## A worked search through crystals that contain gallium for a given shear modulus

The question is which of 12 crystals that contain gallium has a shear modulus of 64 GPa, within 2 GPa. It is answered by calculating the shear modulus of the candidates one by one, with MACE-MPA-0 in MACE. The mean nearest-neighbour distance of each candidate is known from earlier calculations and is listed in the following table.

| candidate | structure | mean nearest-neighbour distance (Å) |
|---|---|---|
| La2Al2GaAs | Imm2 | 2.74 |
| GaIn3SbAs2P | Pm | 2.57 |
| Al4GaBiAs4 | R3m | 2.49 |
| GaAlSb2 | Ima2 | 2.68 |
| ScGaIn2O6 | P-6m2 | 2.06 |
| AlGa6Sb7 | Imm2 | 2.68 |
| Zn2GaPN4 | I-4 | 1.80 |
| TaGaC2 | R3m | 2.03 |
| GaFe3 | Cu3Au type | 2.59 |
| Ga2In2SiO8 | C2/m | 1.87 |
| Ga6SbAs2P3 | Pm | 2.42 |
| GaAlP2 | P3m1 | 2.38 |

Among crystals that contain gallium, a larger mean nearest-neighbour distance has mostly been found together with a lower shear modulus in earlier results. The search is guided by this rule. The search is started with Al4GaBiAs4. Its shear modulus comes out as 27 GPa. This result is too low, so a crystal with a smaller mean nearest-neighbour distance is chosen next: Zn2GaPN4, whose mean nearest-neighbour distance is 1.80 Å. It gives 88 GPa. A linear estimate from the last two results gives a mean nearest-neighbour distance of about 2.07 Å for the target. Among those left, ScGaIn2O6 is nearest with 2.06 Å. It gives 63 GPa. This result lies within the tolerance, and the search among the crystals is stopped here after three runs.